At which biaxial strain in the (0001) plane does the volume per atom of Rb6CuAuO2 (P-6m2) reach 36.871 Å³, within 0.100 Å³? We answer this with PET-MAD-S 1.6 calculations in UPET. The available runs cover 0, +1.2, +2.4 and +3.6 % and no other settings.

Starting at 0 %, the calculation gives 34.415 Å³.

The current result is too low, and stretching a crystal usually gives it more volume. The next run therefore uses +1.2 % and yields 35.194 Å³.

The last two runs, joined by a straight line, point to roughly +3.8 %. At +3.6 %, the nearest available setting, the result is 36.819 Å³.

The target of 36.871 Å³ is met within the tolerance, so no further run is needed.